This section traces a search for the biaxial strain in the (001) plane at which the in-plane stress of FeCoNi4Pt2 (Pmmm) equals -4.9 GPa, within 0.5 GPa, based on LDA calculations performed in VASP. Calculations are available only at the following settings: -1.6, -0.8, +0.8 and +1.6 %.

We begin at +0.8 %, where the calculation yields 2.5 GPa.

The current value is too high, and the physics offers a clear guide here: more stretching needs more tensile stress. Following this, the search turns to -1.6 %, where the value is -5.2 GPa. The target is reached at -1.6 %, where the value is -5.2 GPa.